I search for the strain along [100] under uniaxial stress that gives Si2GeC5 (Cm) a mean nearest-neighbour distance of 1.7503 Å, within 0.0007 Å. The runs use r2SCAN in VASP 6.6.1. The available runs cover -2, -1, 0, +1 and +2 %, with nothing in between.

The first result, at -1 %, is 1.7400 Å. So far the value comes out too low. I choose +1 % next because stretching a crystal usually moves its atoms apart, and it gives 1.7487 Å. Since the last step goes the right way without getting there, I try +2 %, further on, and get 1.7522 Å. Although 1.7503 Å falls between the results for the neighbouring settings +1 % and +2 %, neither of them comes within the tolerance, so the search ends without a match. Of the two, +1 % comes closest with 1.7487 Å, and interpolating linearly between them puts the target near +1.5 %.